# Finding the strain along [111] under uniaxial stress that sets the transverse strain of TaAg3 (Cu3Au type)

For TaAg3 (Cu3Au type), the strain along [111] under uniaxial stress is varied until the transverse strain lies within 0.10 % of -0.52 %. The transverse strain at each setting is calculated with PBE in GPAW. Runs are available only at -3, -1.5, +1.5 and +3 %.

We begin at -3 % and obtain 1.14 %. The current value is too high, and a crystal that is stretched in one direction usually shrinks across it. This points to +1.5 % as the next setting. It gives -0.50 %. The result matches the target of -0.52 % within the tolerance, so the search stops after two runs.